Which of 11 crystals of space group Cmcm that contain iodine has a band gap of 4.2 eV, within 0.1 eV? We calculate the band gap of one candidate at a time with r2SCAN in GPAW. The mean atomic mass of every candidate is already known, as the table below lists.

```
candidate  mean atomic mass (u)
InPbI3                   140.54
TlI                      165.64
CsCu2I3                  106.78
CsAg2I2Br                113.73
CsPbI3                   144.16
LiI                       66.92
AuI                      161.94
CuI                       95.22
TlPbI3                   158.46
SrTlI3                   134.54
KI                        83.00
```

Among crystals of space group Cmcm that contain iodine, a higher mean atomic mass mostly goes with a smaller band gap, according to earlier results. The search uses this to pick its next candidate. The search starts with TlI. Its band gap is 2.5 eV. Since the value lies below the target, we choose SrTlI3 for its lower mean atomic mass, 134.54 u. Its result is 3.8 eV. A linear estimate places the target at a mean atomic mass of about 124.97 u. The candidate nearest to that is CsAg2I2Br, at 113.73 u, and it gives 2.7 eV. The result for CsAg2I2Br moves away from the target, against the rule of thumb, so the mean atomic mass is not all that counts. The search continues. Since the value lies below the target, we choose KI for its lower mean atomic mass, 83.00 u. Its result is 4.2 eV. The result meets the target of 4.2 eV, so this crystal is the answer.